We look for the biaxial strain in the (001) plane at which the strain normal to the plane of Ti2WGe6 (C222) reaches −1.0 %, within 0.1 %, and answer this with r2SCAN calculations in GPAW 26.7.0. We restrict the search to -3, -1.5, +1.5 and +3 %, since the setup allows runs at these settings only.

We begin with a run at −3 %, which gives 1.0 %. The current value is too high, and a crystal that is stretched in a plane usually gets thinner across it. The next run therefore uses −1.5 % and returns 0.5 %. Drawing a straight line through the last two results, we expect the target at about +3.0 %. The closest setting we can use is +3 %, which gives −1.1 %. The result matches −1.0 % within the tolerance, and the search stops after three runs.